At which pressure does the lattice parameter a of Hf3Ru3BiAsP (P-6) come to 6.6382 Å, within 0.0050 Å? Calculations with PBEsol in VASP answer this. Results are available for 0, 2.5, 5 and 10 GPa, and nowhere in between.

At 5 GPa, the starting run gives 6.6123 Å.
The value so far is too low. Since pressure usually shortens the lattice parameters, the next run uses 2.5 GPa, which gives 6.6400 Å.
With the target of 6.6382 Å met within the tolerance, the search ends.